Exercise: which of 14 crystals that contain lutetium has an effective electron mass of 0.34 mₑ, within 0.03 mₑ? The effective electron mass is calculated with PBEsol in FLEUR MaX-R8.1, one candidate at a time.

Each candidate's minimum direct gap is known from earlier calculations and is shown in the table.

| candidate | structure | minimum direct gap (eV) |
|---|---|---|
| LiLu4InS8 | F-43m | 0.7 |
| LuYF6 | P2/m | 7.1 |
| LuYO3 | P-3m1 | 4.2 |
| LuScO3 | R3m | 3.3 |
| LaLuO3 | P-6m2 | 2.0 |
| LuMgAlO4 | I4mm | 1.9 |
| LuCuBrN | P3m1 | 1.8 |
| LuTaGe2O6 | Fm-3m | 1.2 |
| RbLuTe2 | R-3m | 2.0 |
| LuScO3 | P3m1 | 3.9 |
| LaLuMgO4 | I4mm | 3.0 |
| LaLuO3 | R-3c | 3.8 |
| LuYAl2O6 | P-3m1 | 3.9 |
| LaLuO3 | P3m1 | 4.3 |

What do earlier results tell us? For crystals that contain lutetium, the effective electron mass is mostly larger when the minimum direct gap is larger. We pick candidates with this in mind.

The first candidate is LuYAl2O6. Its effective electron mass comes out as 0.39 mₑ.

The result lies above the target. So we turn to LaLuO3 (R-3c), which has a smaller minimum direct gap of 3.8 eV. Its value is 0.61 mₑ.

For LaLuO3 (R-3c) the value moved the wrong way. The rule of thumb fails here. The minimum direct gap alone does not decide the result. We continue. We are too high. A crystal with a smaller minimum direct gap should help. LaLuO3 (P-6m2) has 2.0 eV and gives 0.50 mₑ.

The value is above the target. The next candidate should have a smaller minimum direct gap. We take LiLu4InS8, whose minimum direct gap is 0.7 eV. The result is 0.24 mₑ.

Draw a straight line through the last two points. It meets the target near a minimum direct gap of 1.2 eV. The closest remaining candidate is LuTaGe2O6 (1.2 eV). The result is 0.27 mₑ.

The result lies below the target. So we turn to LuCuBrN, which has a larger minimum direct gap of 1.8 eV. Its value is 0.33 mₑ.

This crystal meets the target of 0.34 mₑ. We stop after six runs.